Among 10 crystals that contain tungsten, which one reaches a band gap of 2.043 eV within 0.090 eV? The band gap is calculated for a single candidate at a time, using PBE0@PBE in GPAW. The calculations start from structures that had already been relaxed with rev-vdW-DF2. The mean atomic mass needs no new calculation. The values for all candidates are these:

| candidate | structure | mean atomic mass (u) |
|---|---|---|
| WMoTe2Se2 | Pm | 115.5 |
| WMoO6 | Pm | 47.0 |
| WSiP2O8 | Pm | 33.5 |
| W3MoSe8 | Pmm2 | 106.6 |
| WSiSb2O8 | Pm | 48.6 |
| W2TeSe3 | P3m1 | 122.0 |
| WSiBi2O8 | Pm | 63.2 |
| WSiAs2O8 | Pm | 40.8 |
| WSeS | P-6m2 | 98.3 |
| WMoTe4 | Cc | 131.7 |

Among crystals that contain tungsten, a higher mean atomic mass has mostly gone together with a smaller band gap in earlier results. This helps us decide which candidate to try.

We start with WSiSb2O8, which gives 4.119 eV. Too high, so we move to a higher mean atomic mass and try W2TeSe3 (122.0 u). Its result is 1.906 eV. From the last two results, a straight line reaches the target at a mean atomic mass of about 117.5 u. We take WMoTe2Se2 (115.5 u), the nearest remaining candidate, and get 1.998 eV. Its value matches the target of 2.043 eV within the tolerance, so this is the crystal the search was meant to find.